### Finding the biaxial strain in the (001) plane that gives CaF2 (fluorite) a chosen effective hole mass

The aim is to find the biaxial strain in the (001) plane at which CaF2 (fluorite) has an effective hole mass of 1.903 mₑ, to within 0.005 mₑ. Each trial setting is calculated with PBE+D3(BJ) using VASP 6.6.1. Runs are available at -3, -2, -1 and 0 % and at no other settings.

At 0 %, the starting point, the calculation yields 1.972 mₑ.
With the first run at a limit of the range and its value too high, the remaining choices all lie on one side. The run at -1 % yields 1.942 mₑ.
The linear estimate from the last two runs is about -2.3 %. The nearest setting we can use is -2 %, and it gives 1.902 mₑ.
The result is close enough to the target of 1.903 mₑ, and no further runs are needed.